Which of 14 crystals that contain gallium has a bulk modulus of 210.9 GPa, within 6.0 GPa? To answer this, the bulk modulus is calculated for one candidate at a time with PET-OMAD-S in UPET. The following table lists the formation energy of each candidate, known from earlier calculations.

| candidate | structure | formation energy (eV/atom) |
|---|---|---|
| GaRu | CsCl type | -0.306 |
| Al2GaInBAs5 | R3m | -0.118 |
| Ga3InSbAs3 | Cm | -0.207 |
| Ga5SbAs2P2 | R3m | -0.274 |
| Ga2PN | P-4m2 | -0.293 |
| Sc2Al3Ga3N8 | Pm | -1.179 |
| Ga4SbAsP2 | Pm | -0.267 |
| TiGa3N4 | Pm-3m | -0.510 |
| NaGaSi | P4/nmm | -0.037 |
| Ga6AsP5 | Cm | -0.384 |
| AlGaIn4As6 | P3m1 | -0.230 |
| Ga4In3As5N2 | R3m | -0.065 |
| Ga7BN8 | Pm | -0.620 |
| AlGa2BN4 | Cm | -0.788 |

Among crystals that contain gallium, a higher formation energy has mostly gone with a lower bulk modulus in earlier results. The choice of candidate follows this. Calculation begins with Ga3InSbAs3, which gives 55.2 GPa. Because the last result is too low, AlGa2BN4 is chosen next for its lower formation energy, -0.788 eV/atom. It yields 210.6 GPa. With this value inside the tolerance, the search is complete after two runs.